The aim was to find the share of Ir replaced by Ru at which the density of Ir (fcc) reached 22.6 g/cm³ within 0.5 g/cm³. This was determined from PET-OMAD-S calculations in UPET. The grid of settings comprised 0, 25, 50, 75 and 100 % only.

The initial setting was 50 %, giving 17.8 g/cm³. Since the value was below the target and one run gave no indication of direction, a second calculation was performed at 25 %, yielding 20.3 g/cm³. A straight line through the last two runs reached the target at about 2 %. The nearest available setting was 0 %, which gave 22.7 g/cm³. The value was within the tolerance, and the search was complete after three runs.